# Crystals of space group P1 screened for a wanted band gap

The aim was to find, among 14 crystals of space group P1, a crystal with a band gap of 4.8 eV within 0.2 eV. Calculations used LAK in VASP, one candidate after another. All structures were first relaxed with r2SCAN. Below, the candidates are listed with their known mean atomic mass.

```
candidate,mean atomic mass (u)
Sc3Al2InN6,32.31
Al4Co2CuPt,60.55
Co2NiPdSi4,49.41
TaNb5O15,42.16
PtSi3P2,56.88
PbBiSbS3O3,75.79
TaNbMo2As8,88.76
PtSn3P2,102.19
Pb2BiSb3S6O6,70.95
Zr3HfSe8,90.33
Mg4Si3GeN8,22.89
ZrHf3Se8,104.87
V4AlGaBi2O16,40.60
MgZn3Cl8,42.00
```

We guided the choice by a trend seen in earlier results for crystals of space group P1. Those with a higher mean atomic mass mostly show a smaller band gap. We began with Al4Co2CuPt, which gives 0.0 eV. The result falls short of the target. Mg4Si3GeN8, with its lower mean atomic mass of 22.89 u, gives 4.8 eV. Its value matches 4.8 eV within the tolerance, so this crystal is the one we looked for.